**A survey of crystals of two elements in search of a wanted band gap**

The task is to pick, from 8 crystals of two elements, a crystal with a band gap of 3.0 eV within 0.1 eV. We calculate the band gap with RS-DDH in VASP, one candidate at a time. The geometries used here come from an earlier relaxation with r2SCAN+D3(BJ). The mean atomic mass of each candidate is already known and is listed below.

```
candidate	mean atomic mass (u)
CdSe (P3_221)	95.69
AlSe (P6_3mc)	52.98
GaSe (P6_3mc)	74.35
SnS2 (CdI2 type)	60.94
SiS2 (P4_2/nmc)	30.74
SnO (Pmn2_1)	67.35
HgSe (P3_221)	139.78
InSe (P-6m2)	96.90
```

Earlier results help here. Among crystals of two elements, those whose mean atomic mass is higher mostly have a band gap that is smaller, and this guides the choice. We begin with SnS2, which gives 2.3 eV. The result is too low. Following the rule of thumb, we pick SiS2, which has a lower mean atomic mass of 30.74 u, and obtain 3.0 eV. This crystal is the one we were looking for, found after two runs.